Take ZrSi2O6 (C222). Which strain along [100] under uniaxial stress gives it an effective electron mass of 0.595 mₑ, to within 0.005 mₑ? We'll find out by running optB88-vdW in SIESTA. One thing to know: the crystal structures came from an earlier relaxation with PBE. Runs are possible at -2, -1, 0, +1 and +2 %. That's the full list.

Let's begin at +1 %. We get 0.612 mₑ. The value is too high. To see which way it moves, we need a second run. At -1 % it's 0.657 mₑ.

Draw a straight line through the last two runs. It hits the target at about +1.8 %. The nearest setting we can use is +2 %. There we get 0.598 mₑ. This one is within the tolerance. So we are finished. It took three runs.